**The biaxial strain in the (0001) plane required for a prescribed volume per atom in TaNbSe3S (P3m1)**

The aim is to find the biaxial strain in the (0001) plane at which the volume per atom of TaNbSe3S (P3m1) equals 19.77 Å³ to within 0.07 Å³. I use PBE+D3(BJ) calculations carried out with GPAW 26.7.0. For this question I was limited to -1.5, 0, +1.5 and +3 %.

I begin at 0 %, where I find 20.20 Å³. At this point my result was too high. It is known that stretching a crystal usually gives it more volume, so the next setting I chose was -1.5 %, and it yielded 19.77 Å³. The result agrees with 19.77 Å³ within the tolerance, which concluded the search. In total I made two runs.